The task is to find the strain along [111] under uniaxial stress that brings the minimum optical phonon frequency of BeS (zinc blende) to 540.7 cm⁻¹, within 2.0 cm⁻¹, using PET-OMAD-S in UPET. The runs available to us cover -3, -1.5, +1.5 and +3 %, and nothing in between.

First we try -1.5 %, which gives 577.3 cm⁻¹. Too high, then. With a single point there's no telling which direction helps, so we try +1.5 % and get 557.8 cm⁻¹. A linear estimate from the last two runs points to about +4.1 %. Taking the nearest available setting, +3 %, we get 540.6 cm⁻¹. So we are within the tolerance of the target and can stop here.